# Finding the share of Bi replaced by Sb that gives BiI3 (R-3) the wanted lattice parameter c

Using PBE+D3(BJ) in GPAW, we look for the share of Bi replaced by Sb at which the lattice parameter c of BiI3 (R-3) equals 20.48 Å to within 0.01 Å. Keep in mind that calculations are available only at 0, 25, 50, 75 and 100 %, so the answer has to be one of these settings.

At 25 %, the first calculation yields 20.61 Å. Since the result lies above the target and a single run shows no trend, we add a run at 75 %. It gives 20.52 Å. A linear estimate from the last two points puts the target near 97 %. We take the closest setting, 100 %, and obtain 20.48 Å. The target is met within the tolerance, and the search is complete.